This entry finds the pressure at which the band gap of AlIn2As2P (Cm) reaches 1.85 eV, within 0.02 eV. Calculations with HSE06@PBE in GPAW supply each value. The geometries rest on a prior relaxation with LDA, a different method from the one used for the values. Runs are possible at 0, 1.5, 3 and 4.5 GPa only.

The search begins at 0 GPa, which yields 1.56 eV. The opening run takes the outermost setting and falls short of the target. No setting lies further out, so the next candidate is 1.5 GPa. It gives 1.71 eV.

A straight line through the last two runs reaches the target at about 2.9 GPa. The nearest available setting is 3 GPa, and it gives 1.84 eV. The value falls within the tolerance of the target, which ends the search.